At which pressure does the density of Mg3Sb2 (P-3m1) reach 4.328 g/cm³, to within 0.010 g/cm³? We answer this with PBEsol calculations in Quantum ESPRESSO. Only the settings 0, 1, 2 and 3 GPa are available for runs.

At 0 GPa, the first result is 4.082 g/cm³. So far the result is too low, and pressure raises the density. That points to 2 GPa as the next setting. It gives 4.251 g/cm³.

From the last two runs, a linear estimate places the target at about 2.9 GPa. At 3 GPa, the nearest available setting, we obtain 4.328 g/cm³. That is close enough to the target of 4.328 g/cm³, and the search stops.